## Biaxial strain in the (11-20) plane as a handle on the volume per atom of TiTa2C3 (P-3m1)

The question here is which biaxial strain in the (11-20) plane brings the volume per atom of TiTa2C3 (P-3m1) to 10.68 Å³, with a tolerance of 0.02 Å³. The runs were done with PBE in VASP 6.6.1. Runs are possible only at the following settings: -2.25, -1.5, -0.75 and 0 %.

Starting at 0 %, we get 10.91 Å³. The current result is too high. We know that stretching a crystal usually gives it more volume, so we move to −0.75 %, and the value there is 10.79 Å³. A linear estimate from the last two runs puts the target near −1.44 %. We run at −1.5 %, the closest setting available, and get 10.68 Å³. This result is close enough to 10.68 Å³, so we stop here.

Here is the full list of runs, kept in the order in which they were made.

```
strain (%)	volume per atom (Å³)
0	10.91
-0.75	10.79
-1.5	10.68
```